For Cr3WO8 (Cmmm), which biaxial strain in the (001) plane brings the volume per atom to 9.884 Å³? We accept a result within 0.020 Å³. Calculations are done with PBEsol, using VASP 6.6.1. The setting is limited to a fixed set. It can take -1.6, -0.8, 0, +0.8 and +1.6 %, and nothing in between.

We start at 0 %. The result is 9.986 Å³.

So far the value is too high. Physics helps here: stretching a crystal usually gives it more volume. The next run therefore uses -0.8 % and gives 9.890 Å³. That is close enough to 9.884 Å³. We stop here.